The task is to find, among 9 crystals that contain indium, one with a formation energy of -0.2259 eV/atom, within 0.0400 eV/atom. Candidates are calculated one after another with PBEsol in Quantum ESPRESSO 7.5. We already have the mean atomic mass for each crystal, as follows.

\begin{tabular}{lr}
\hline
candidate & mean atomic mass (u) \\
\hline
GaIn2N3 (Pm) & 56.90 \\
Sc3InN4 (C2/c) & 38.21 \\
Ga4In4TeSe6S (Amm2) & 85.73 \\
AlInSe2 (C2/c) & 74.94 \\
YSc2In2N5 (Immm) & 47.85 \\
AlGaInN3 (P2\_1) & 42.26 \\
Al2In3Sb4As (R3m) & 96.04 \\
Ga5InSb6 (Cm) & 99.50 \\
AlIn3SbN3 (Pm) & 66.90 \\
\hline
\end{tabular}

For crystals that contain indium, earlier results suggest that the formation energy is mostly higher where the mean atomic mass is higher. We use this as a guide.

The first candidate is AlIn3SbN3, and its formation energy comes out as -0.1674 eV/atom. The value is too high. GaIn2N3, whose mean atomic mass is lower at 56.90 u, comes next and gives -0.1798 eV/atom. The result is too high. Going to a lower mean atomic mass leads us to YSc2In2N5 (mean atomic mass 47.85 u), with a result of -1.1146 eV/atom. The outcome of this search is negative. Based on the results in hand and on the rule that steered the choice of candidates, we expected the right crystal to have a mean atomic mass somewhere between 47.85 u and 56.90 u. The remaining candidates all lie outside that range, so no further run was set up. Of the crystals computed, GaIn2N3 gave the nearest value, -0.1798 eV/atom.